# A search among crystals of space group C2/m for a given density

The question is which of 15 crystals of space group C2/m has a density of 11.84 g/cm³, within 0.30 g/cm³. The density is calculated with PBE in VASP 6.6.1, one candidate at a time.

Each candidate's mean atomic mass, known beforehand, is given below.

```
candidate      mean atomic mass (u)
Cd2Sn3O8                         55
NbNO                             41
YAlSi2O7                         26
Sc3In2N5                         43
YAl3O6                           27
Ga3Ge                            70
ZnWO3                            59
YSc2AlN4                         33
MnH4Cl2O2                        18
MnCoNi6                          58
TiTa4NbC4                        91
YTaPb2S6                         88
Co2PbAs2H2O10                    37
TaVS5                            56
Hf3CN2                           96
```

Since earlier results for crystals of space group C2/m mostly pair a higher mean atomic mass with a higher density, the search is steered accordingly. The calculation for NbNO, taken first, yields 4.96 g/cm³. The result is too low, which points to a higher mean atomic mass. The next candidate is therefore Hf3CN2, with a mean atomic mass of 96 u, and it gives 13.31 g/cm³. The last two results, joined by a straight line, point to a mean atomic mass of about 86 u. Of the remaining crystals, YTaPb2S6, with 88 u, is closest and gives 5.90 g/cm³. A straight line through the last two results puts the target at a mean atomic mass of about 94 u. Of the crystals left, TiTa4NbC4 comes nearest, at 91 u, and gives 11.93 g/cm³. The crystal sought is thus found, its value meeting the target of 11.84 g/cm³ within the tolerance.